Among 10 crystals of space group R-3m, we look for an elastic constant C12 of 81.0 GPa with a tolerance of 4.0 GPa. The elastic constant C12 of each candidate is calculated with PET-MAD-S 1.6 in UPET 0.3.1, one at a time. Each candidate's mean nearest-neighbour distance is known from earlier calculations. The values are:

| candidate | mean nearest-neighbour distance (Å) |
|---|---|
| Sc4Te2Se | 2.84 |
| Zr5C2N3 | 2.31 |
| Ta2GeC | 2.33 |
| Ag4AsBr | 2.66 |
| Ga2CS | 2.28 |
| SiGe | 2.37 |
| YAl4N5 | 2.09 |
| BaCaCl2F2 | 2.74 |
| Ta4MoC5 | 2.21 |
| AlPd3Pb2 | 2.75 |

The choice is guided by earlier results for crystals of space group R-3m. In these, the crystals with a larger mean nearest-neighbour distance mostly have a lower elastic constant C12.

Starting with YAl4N5, we obtain 139.0 GPa.

Too high. Following the rule of thumb, we pick SiGe, with a larger mean nearest-neighbour distance of 2.37 Å. The result is 48.0 GPa.

Linear estimate from the last two results: mean nearest-neighbour distance about 2.27 Å. The nearest remaining candidate, Ga2CS at 2.28 Å, gives 81.7 GPa.

No further crystals need to be checked, because this result is within the tolerance. This crystal is the one that was looked for.